For ZnBeTeSe (P3m1) we are looking for the biaxial strain in the (0001) plane that gives a basal-plane lattice thermal conductivity at 300 K of 22.93 W/(m K), with a tolerance of 0.20 W/(m K). The calculations use PET-MAD-S 1.6 in UPET. The settings we can run are -1.5, -0.75, 0, +0.75 and +1.5 %, and those are the only ones available to us.

The first run is at 0 %, and it gives 21.68 W/(m K). The value is below the target, and one point doesn't show us the direction. A second run at -0.75 % gives 22.94 W/(m K). This is close enough to 22.93 W/(m K), and we can stop after two runs.